Screening crystals of three elements for a target minimum direct gap

The search covers 11 crystals of three elements for a minimum direct gap of 2.5 eV ± 0.2 eV. Each candidate is calculated separately with HSE06@PBE in GPAW. All structures had been relaxed with r2SCAN before these calculations. Candidates and their mean atomic mass, known beforehand:

| candidate | structure | mean atomic mass (u) |
|---|---|---|
| Na2Zn2O3 | P4_32_12 | 32 |
| NaLaO2 | R-3m | 48 |
| Al5AsP4 | Imm2 | 33 |
| TlGeI3 | cubic perovskite | 132 |
| HgPbSe2 | I4/mcm | 141 |
| Mg2SnF6 | P-62m | 31 |
| Si3As3N | P6_3/m | 46 |
| LiGaTe2 | I-42d | 83 |
| SrGe6N8 | Imm2 | 42 |
| Li3YBr6 | Fm-3m | 59 |
| MgWO4 | P2/c | 45 |

For crystals of three elements, earlier results link a higher mean atomic mass to a smaller minimum direct gap in most cases. This trend guides which candidate comes next.

1. Starting with HgPbSe2, the calculated minimum direct gap is 0.4 eV.
2. To raise the value, LiGaTe2 (mean atomic mass 83 u, so lower) is tried: 2.5 eV.

This is close enough to 2.5 eV. The crystal sought has been found after two runs.